## Picking a crystal by its mean nearest-neighbour distance from crystals that contain hafnium

The question is which of 12 crystals that contain hafnium has a mean nearest-neighbour distance of 2.0393 Å, to within 0.0400 Å. To answer it, we calculate the mean nearest-neighbour distance candidate by candidate, using PBE in VASP.

The mean atomic mass is already known for every candidate. Here it is:

```
candidate	mean atomic mass (u)
MgHfCu2O4 (P-6m2)	49
ZrHfNb2O8 (Cm)	49
Hf6AgBi2 (P-62m)	177
Ba2CaZr2HfO9 (Amm2)	55
HfSi2GeO8 (P2/m)	36
Rb2HfI2Cl4 (I4/mmm)	83
HfSiGeS6 (P2)	52
HfSiO4 (P2_1/c)	45
Hf6AlSiC4 (P-6m2)	98
Zr2HfAl (Heusler)	97
Ba2Hf2SO5 (I4/mmm)	74
Hf4CN2 (I-4m2)	108
```

Here is a helpful pattern from earlier results: among crystals that contain hafnium, the mean atomic mass and the mean nearest-neighbour distance mostly rise together. So we let the mean atomic mass guide our choice.

We start with Ba2Hf2SO5. Its mean nearest-neighbour distance comes out as 2.3267 Å.

Too high. So we look for a lower mean atomic mass and choose MgHfCu2O4, at 49 u. Its result is 2.0642 Å.

This crystal meets the target of 2.0393 Å, so no more candidates need to be checked. In total the search took two runs.